**Finding a crystal with a given longitudinal speed of sound among crystals of space group Pm**

The question was which of 10 crystals of space group Pm has a longitudinal speed of sound of 5.337 km/s, within 0.100 km/s. The longitudinal speed of sound was calculated with SevenNet-l3i5 in SevenNet, for one candidate at a time.

The mean nearest-neighbour distance of each candidate is known from earlier calculations and is listed below.

| candidate | mean nearest-neighbour distance (Å) |
|---|---|
| Al3As3N8 | 1.816 |
| Ga4In2Sb5P | 2.607 |
| Si3Ge11Sn2 | 2.483 |
| Co3Ni5Si8 | 2.289 |
| Co2Ni2SiGe3 | 2.327 |
| Zr2Hf4C3N3 | 2.276 |
| FeCoNi2B4 | 1.956 |
| Mg3Zn3W2N8 | 1.956 |
| CoNi2IrSi4 | 2.309 |
| La8SeS7O4 | 2.589 |

Earlier results for crystals of space group Pm show that those with a larger mean nearest-neighbour distance mostly have a lower longitudinal speed of sound, and this was used to guide the choice of candidates.

For CoNi2IrSi4, the first candidate, the longitudinal speed of sound came out as 5.548 km/s. Too high a result was obtained, and the next candidate, Co2Ni2SiGe3, was picked for its larger mean nearest-neighbour distance of 2.327 Å. Its result is 5.296 km/s. The target of 5.337 km/s is met within the tolerance, so this crystal is the one that was sought.